### Finding the biaxial strain in the (001) plane at which Ga4SbAs3 (Cm) reaches a set volume per atom

At which biaxial strain in the (001) plane does the volume per atom of Ga4SbAs3 (Cm) reach 24.309 Å³, within 0.030 Å³? I answer this with PBEsol calculations in VASP. Only the following settings can be used for a run: 0, +0.5, +1 and +1.5 %.

I start at +1.5 %, which gives 24.540 Å³. So far the result has been too high. Stretching a crystal usually gives it more volume, which is why I chose +0.5 % for the next run. The result was 24.256 Å³. The results at +0.5 % and +1.5 % bracket the target. A run at +1 %, in between, gives 24.398 Å³. The search ends without a match. The target of 24.309 Å³ lies between the results for +0.5 % and +1 %, two neighbouring settings, but neither result is within the tolerance. The closest is +0.5 %, with 24.256 Å³. A straight line between the two results reaches the target at about +0.69 %.